Ag5Au4Sn3 (P3m1): finding the biaxial strain in the (0001) plane that gives the wanted in-plane stress

This entry records a search over biaxial strain in the (0001) plane for Ag5Au4Sn3 (P3m1). The target is an in-plane stress of −2.17 GPa, within 0.40 GPa, and each run is a PBEsol calculation in VASP. The available runs cover -2.4, -1.2, +1.2 and +2.4 % and nothing in between.

My first calculation is at +2.4 %. It gives 3.75 GPa. At this point the value was too high, and it is known that more stretching needs more tensile stress. Following that, I tried −1.2 %, which gave −2.08 GPa. So the answer is −1.2 %, where the value is −2.08 GPa, close enough to −2.17 GPa. I needed two runs.